Calculations with LDA in CP2K are used to search 10 crystals of space group Imm2 that contain phosphorus for one with a band gap of 1.497 eV, within 0.060 eV. Only one candidate is calculated at a time. Prior to these calculations, each crystal structure was relaxed with PBE. Below, each candidate is listed together with its known mean atomic mass.

```
candidate    mean atomic mass (u)
Ga5AsP4                        55
B5P3N2                         17
In5As3P2                       86
Al3Ga2As2P3                    46
In7AsP6                        76
Ga2In3As4P                     81
Ga3As2P                        65
Al3As2P                        44
Al4GaIn2P7                     45
AlGa2P3                        43
```

The selection is guided by earlier results for crystals of space group Imm2 that contain phosphorus, in which a higher mean atomic mass mostly accompanies a smaller band gap.

The first candidate chosen is In5As3P2. Its band gap is calculated as 0.000 eV. Since the result falls short of the target, the next candidate should have a lower mean atomic mass. AlGa2P3 is chosen (43 u), and 1.568 eV is obtained. If the last two results are joined by a straight line, the target corresponds to a mean atomic mass of roughly 45 u. Among those not yet calculated, Al4GaIn2P7 (45 u) is nearest, and the result is 1.271 eV. This is too low, so a crystal with a lower mean atomic mass is taken next: Al3As2P, whose mean atomic mass is 44 u. It gives 1.490 eV. This result is within the tolerance of the target, so the search among the crystals is complete.